### A search of crystals that contain sulfur for a given Debye temperature

The target is a Debye temperature of 272 K, within 5 K, among 9 crystals that contain sulfur. Calculations with r2SCAN+D3(BJ) in GPAW were done for one candidate at a time. Values of the mean nearest-neighbour distance from earlier calculations are available for all the candidates and are listed in the table.

```json
[
  {"candidate": "CdS", "structure": "wurtzite", "mean nearest-neighbour distance (Å)": 2.5298},
  {"candidate": "Zn2SeS", "structure": "P-4m2", "mean nearest-neighbour distance (Å)": 2.3561},
  {"candidate": "Zn4TeS3", "structure": "Amm2", "mean nearest-neighbour distance (Å)": 2.3550},
  {"candidate": "CdZnS2", "structure": "P-4m2", "mean nearest-neighbour distance (Å)": 2.3813},
  {"candidate": "ZnHgS2", "structure": "P6_3mc", "mean nearest-neighbour distance (Å)": 2.3712},
  {"candidate": "Cd2SeS", "structure": "P-4m2", "mean nearest-neighbour distance (Å)": 2.5734},
  {"candidate": "Rb2S", "structure": "antifluorite", "mean nearest-neighbour distance (Å)": 3.3391},
  {"candidate": "CdS", "structure": "zinc blende", "mean nearest-neighbour distance (Å)": 2.5298},
  {"candidate": "CdS", "structure": "rock salt", "mean nearest-neighbour distance (Å)": 2.7092}
]
```

In earlier results for crystals that contain sulfur, the mean nearest-neighbour distance and the Debye temperature mostly move in opposite directions, with a larger mean nearest-neighbour distance going with a lower Debye temperature, and this guided the choice.

For the first candidate, Zn4TeS3, the Debye temperature is 316 K. Since the result is too high, I moved to Cd2SeS, whose mean nearest-neighbour distance is larger at 2.5734 Å, and this gives 194 K. Based on a straight line through the last two results, the mean nearest-neighbour distance needed is about 2.4338 Å. The closest remaining candidate is CdZnS2 (2.3813 Å), giving 273 K. As this falls within the tolerance, this crystal is the one sought, and no further crystals were examined.